Search among crystals of space group P-1 for a target density

This search looked among 10 crystals of space group P-1 for one with a density of 2.5 g/cm³, within 0.2 g/cm³. Candidates were calculated one after another using HSE06+D3 in VASP.

The mean atomic mass was available for all candidates before the search and is shown in the following table.

| candidate | mean atomic mass (u) |
|---|---|
| AsH2C8SF3 | 17.5 |
| Bi6Te3Se4S2 | 134.4 |
| PH2C8SF3 | 14.5 |
| H2C9S2I2N2 | 26.8 |
| Sb2Te2Se | 115.5 |
| TeH2C10O2F4 | 18.8 |
| H2C7S6 | 18.6 |
| H2C10SO2F4 | 13.8 |
| H3C4S2NO | 13.2 |
| HC4IN | 27.1 |

Earlier results for crystals of space group P-1 showed that those with a higher mean atomic mass mostly had a higher density. This guided the choice of candidates. The first candidate was Bi6Te3Se4S2, with a density of 7.3 g/cm³. This was too high, so a crystal with a lower mean atomic mass came next: H2C9S2I2N2, with a mean atomic mass of 26.8 u. It gave 2.6 g/cm³. This crystal satisfied the target within the tolerance, and no further candidates were checked.